For ScNbPb2O6 (Amm2), the aim is a strain normal to the plane of -1.51 % within 0.20 %, reached by varying the biaxial strain in the (001) plane. The runs use MACE-MPA-0 in MACE 0.3.16. Calculations are available only at the settings -2, -1, +1 and +2 %.

Starting at -1 %, the calculation returns 0.83 %.

Physical reasoning fixes the next step. The present value is too high, and a crystal that is stretched in a plane usually gets thinner across it, so the search continues with +1 %, giving -0.77 %.

By a linear estimate through the last two points, the target lies at about +1.9 %. The next run therefore uses +2 % and gives -1.51 %.

This is within the tolerance, and the search ends after three runs.